**Screening of crystals of space group Imm2 for a target maximum atomic spin moment**

Which of 10 crystals of space group Imm2 has a maximum atomic spin moment of 1.3 μB within 0.1 μB? To answer this, candidates were calculated one after another using LDA as implemented in SIESTA 5.4.2.

For reference, the values of mean nearest-neighbour distance obtained in earlier calculations are summarised below for all candidates.

```
candidate     mean nearest-neighbour distance (Å)
NbFeIr2O8                                  1.8915
MnZnCdS3                                   2.3659
FeNiPd                                     2.4973
MnZn2O3                                    1.9509
Nb2VSnO8                                   1.9818
MnZnCdSe3                                  2.4925
Hf2TiVO8                                   1.9335
Zn2CoO3                                    1.9256
MnZnCdTe3                                  2.6737
HfIn2Cu2SnO8                               2.0395
```

Among crystals of space group Imm2, a larger mean nearest-neighbour distance has in earlier results mostly gone with a larger maximum atomic spin moment. The selection of candidates was guided accordingly. We began with MnZnCdTe3, obtaining a maximum atomic spin moment of 4.5 μB. Being above the target, this result points to a smaller mean nearest-neighbour distance. HfIn2Cu2SnO8, with 2.0395 Å, was therefore calculated next and gives 0.1 μB. As the result falls short of the target, we turned to MnZnCdSe3, whose mean nearest-neighbour distance is larger (2.4925 Å). The calculated value is 4.5 μB. The value lies above the target. The next candidate, MnZnCdS3, has a smaller mean nearest-neighbour distance of 2.3659 Å and yields 4.4 μB. Although the rule guiding the search, combined with the results of four runs, indicates that the desired crystal should have a mean nearest-neighbour distance of between 2.0395 Å and 2.3659 Å, none of the candidates still to be tried lies in that range, and the search therefore ends here. The value closest to the target of 1.3 μB was 0.1 μB, for HfIn2Cu2SnO8.